I looked for the biaxial strain in the (001) plane at which CsLiSnN2 (P-4m2) has a band gap of 0.43 eV, allowing 0.01 eV either way, and used PBEsol in ABINIT for every run. Runs can be done at -0.5, 0, +0.5 and +1 % and at no other setting.

The search began at -0.5 %, with a result of 0.59 eV. The first run, made at the limit of the available settings, produced a value that was too high. All remaining candidates therefore lay on one side of it, and of these I took 0 %, which gave 0.54 eV. A linear estimate from the last two runs points to about +1.10 %. I used +1 %, the closest available setting, and it gave 0.43 eV. Since this lies within the tolerance, no further runs were needed. The search took three runs in total.